The aim is to identify, among 9 crystals of space group Pm-3m, one with a density of states near the Fermi level of 3.088 states/eV per atom within 0.100 states/eV per atom, and to this end the candidates are calculated one at a time with r2SCAN in the unnamed code. The table below gives the volume per atom of the candidates, taken from earlier calculations.

| candidate | volume per atom (Å³) |
|---|---|
| Sc3AgN | 17.274 |
| Pr3GaC | 25.504 |
| La3AlN | 26.510 |
| Ca3SiN | 21.898 |
| GaCd3C | 19.629 |
| Pr3CdC | 26.985 |
| Zr3InN4 | 12.362 |
| Sc3InB | 20.520 |
| Se | 22.325 |

For crystals of space group Pm-3m, earlier results indicate that a larger volume per atom mostly comes with a higher density of states near the Fermi level. This relation is used to direct the search.

1. The search begins with Se, whose density of states near the Fermi level comes out as 0.475 states/eV per atom.
2. The result is too low, so a candidate with a larger volume per atom is needed, and Pr3CdC, at 26.985 Å³, gives 3.120 states/eV per atom.

The search therefore ends with this crystal, which matches the target of 3.088 states/eV per atom after two runs.